### Searching crystals of space group P2_1/c for a target mean nearest-neighbour distance

The question is which of 10 crystals of space group P2_1/c comes within 0.030 Å of a mean nearest-neighbour distance of 1.897 Å. Calculations with PBEsol in VASP check one candidate at a time. The mean atomic mass of every candidate is already known:

| candidate | mean atomic mass (u) |
|---|---|
| Zn3N2O8 | 27.09 |
| SrSnO2 | 59.58 |
| La2SnPbS6 | 79.61 |
| CaSc2ZrO6 | 31.72 |
| RbAlBr4 | 72.01 |
| CoNiF4 | 32.27 |
| PdPtAs4 | 100.20 |
| RbAuCl4 | 70.71 |
| MgNb2O6 | 34.01 |
| HfSnO4 | 60.20 |

In crystals of space group P2_1/c, a higher mean atomic mass usually comes with a larger mean nearest-neighbour distance, according to earlier results. The search relies on this.

The first candidate is PdPtAs4, with a mean nearest-neighbour distance of 2.453 Å.

The value is too high. Next comes HfSnO4, with a lower mean atomic mass of 60.20 u, and it gives 2.065 Å.

Since the value is too high, we choose SrSnO2, whose mean atomic mass is lower at 59.58 u. Its result is 2.210 Å.

The rule of thumb fails for SrSnO2, whose result lies further from the target. Other factors than the mean atomic mass matter too. Since the value is too high, we choose MgNb2O6, whose mean atomic mass is lower at 34.01 u. Its result is 1.910 Å.

This is the crystal sought. The search takes four runs in all.